Crystals of space group P4/mmm with a desired volume per atom

Among 13 crystals of space group P4/mmm, we seek one with a volume per atom of 12.895 Å³ ± 0.200 Å³, computing candidates in turn with vdW-DF-C09 using SIESTA.

Each candidate's mean atomic mass is available beforehand:

| candidate | mean atomic mass (u) |
|---|---|
| BaPd2P2 | 82 |
| InCuPt2 | 142 |
| Sc3TiAl2O9 | 25 |
| Al2NiOs | 76 |
| SrHfSnPbO6 | 69 |
| BaFeCO2 | 47 |
| Sr2TiTaO6 | 50 |
| MgZnO2 | 30 |
| Fe3Co | 57 |
| NaTi2BiO6 | 42 |
| NaScTi2O6 | 26 |
| Sr2HfTiO6 | 50 |
| La2SnPbO6 | 70 |

Among crystals of space group P4/mmm, a higher mean atomic mass has mostly gone with a larger volume per atom in earlier results, and this guides the search.

We start with Sc3TiAl2O9, whose volume per atom comes out as 10.136 Å³.

Since the value lies below the target, we turn to Fe3Co, whose mean atomic mass is higher at 57 u. It gives 11.097 Å³.

To raise the result, the next candidate has a higher mean atomic mass: Al2NiOs at 76 u, yielding 12.825 Å³.

This crystal is the one sought, and the search ends.